The task is to determine the biaxial strain in the (001) plane that brings the minimum direct gap of MgSO4 (Cmcm) to 8.085 eV, allowing a deviation of 0.005 eV. Each run is an HSE06@PBE calculation in GPAW 26.7.0. All structures had been relaxed with r2SCAN before these calculations were made. Consider only -1.5, -1, -0.5 and 0 %, since runs at any other setting are not possible here.

We begin at 0 % and obtain 7.987 eV.

The first value is too low, and it was obtained at an end of the range. Only one direction is left. Setting -1 % gives 8.059 eV.

The line through the two most recent results meets the target at roughly -1.36 %. Rounded to an available setting, this is -1.5 %, giving 8.084 eV.

The value is accepted. In total, three runs were made.

The complete sequence of runs is summarized below.

| strain (%) | minimum direct gap (eV) |
|---|---|
| 0 | 7.987 |
| -1 | 8.059 |
| -1.5 | 8.084 |